Using PBEsol in FLEUR, we calculate the band gap of 11 crystals with the half-Heusler structure that contain germanium one by one until one reaches 0.693 eV, within 0.040 eV. All structures were first relaxed with r2SCAN. Only then were the listed properties calculated, with a different method. The mean atomic mass of each candidate is already known and is listed in the table below.

| candidate | mean atomic mass (u) |
|---|---|
| TiPtGe | 105.2 |
| NbRhGe | 89.5 |
| CoSiGe | 53.2 |
| HfPdGe | 119.2 |
| PtSiGe | 98.6 |
| TiPdGe | 75.6 |
| LiAlGe | 35.5 |
| ScAuGe | 104.9 |
| ZrPdGe | 90.1 |
| TaIrGe | 148.6 |
| NiSiGe | 53.1 |

Earlier data on crystals with the half-Heusler structure that contain germanium show a tendency that helps here. Those with a higher mean atomic mass mostly also have a larger band gap, and the next candidate is chosen accordingly. The first calculation, for TiPtGe, gives a band gap of 0.875 eV. That is too high, so the next candidate has a lower mean atomic mass: NbRhGe, with 89.5 u. It gives 0.641 eV. A linear estimate from the last two results places the target near a mean atomic mass of 93.0 u. The closest remaining candidate is ZrPdGe, at 90.1 u. It gives 0.665 eV. This is close enough to 0.693 eV, so this crystal is the answer to the search.